Adjusting the thickness of a film with (110) faces to set the minimum direct gap of HgTe (zinc blende)

Let us ask at what thickness of a film with (110) faces the minimum direct gap of HgTe (zinc blende) equals 0.448 eV, allowing a tolerance of 0.010 eV. The answer comes from calculations with MS2, made in VASP. All crystal structures were first relaxed with a different method, namely r2SCAN, and then used in these calculations. We are restricted to the settings 6.9, 9.2, 11.5 and 13.8 Å, since these are the only ones for which calculations can be run.

A first calculation at 6.9 Å yields 0.813 eV. A value that is too high at the very edge of the range leaves only one side to search. Of the settings on that side, 11.5 Å comes next. It gives 0.449 eV. The result meets the target of 0.448 eV within the tolerance, which ends the search after two runs.